At what share of S replaced by Se does the band gap of ZrS2 (P2_1/c) reach 0.70 eV, within 0.02 eV? This is determined by calculations with r2SCAN in GPAW 26.7.0. Runs may be made at 0, 37.5, 62.5, 75 and 100 %. No other settings are possible.

The first run, at 100 %, gives 0.65 eV.

The first value, obtained at the extreme setting, falls short of the target. Only one side is left open, and the next run, with 75 %, gives 0.71 eV.

The run at 75 % gives 0.71 eV, which meets the target. Two runs were needed in total.

Interpolating between the runs gives about 79.2 % for a value of exactly 0.70 eV.